Dependence of the volume per atom of AlGa2As3 (P3m1) on biaxial strain in the (0001) plane

The question is at which biaxial strain in the (0001) plane the volume per atom of AlGa2As3 (P3m1) comes to 22.55 Å³ to within 0.07 Å³. It is answered by calculations with PBEsol in GPAW 26.7.0. Only the settings -1.2, 0, +1.2 and +2.4 % are available for the calculations.

First setting: 0 %. Result: 23.00 Å³. The current result is too high. It is known that stretching a crystal usually gives it more volume, so the search moves to -1.2 %, where the value is 22.57 Å³. The value is within the tolerance, which ends the search after two runs.